# Tuning the mean nearest-neighbour distance of NiO (single layer) by share of Ni replaced by Cd

The aim was to find the share of Ni replaced by Cd at which the mean nearest-neighbour distance of NiO (single layer) reached 2.196 Å, within 0.020 Å. This was done with PET-OMat-S calculations in UPET. Runs were possible at 0, 25, 50 and 100 % and at no intermediate or further settings.

The search began at 0 %, which gave 1.964 Å. Since the first run was at the limit of the range and gave too low a value, every remaining candidate lay on one side of it. The following run used 25 % and returned 1.981 Å. The result had moved towards the target but fell short, and the next run, at 50 %, gave 2.129 Å. Since the last step had not gone far enough, the search continued in the same direction to 100 %, which gave 2.238 Å. The target of 2.196 Å lay between the results for 50 % and 100 %, which were neighbouring settings, but neither result was within the tolerance. The closer of the two was 100 %, with 2.238 Å. A straight line between the two results reached the target at about 81 %.